This section determines the pressure at which the volume per atom of Ta (bcc) equals 18.13 Å³ to within 0.03 Å³, using PBE calculations in the unnamed code. Within the present scheme, calculations are possible exclusively at -2, -1, 0, 0.3, 0.7, 1.5, 3, 5, 7.5 and 10 GPa.

A first calculation at 0 GPa gives 18.30 Å³. The current value is too high. It is known that pressure lowers the volume per atom. The search therefore moves to 0.3 GPa, which yields 18.26 Å³. Linear estimation from the last two results places the target near 1.28 GPa. The closest setting available is 1.5 GPa, where the value is 18.15 Å³. Since this is within the tolerance, the search terminates here, having required three runs.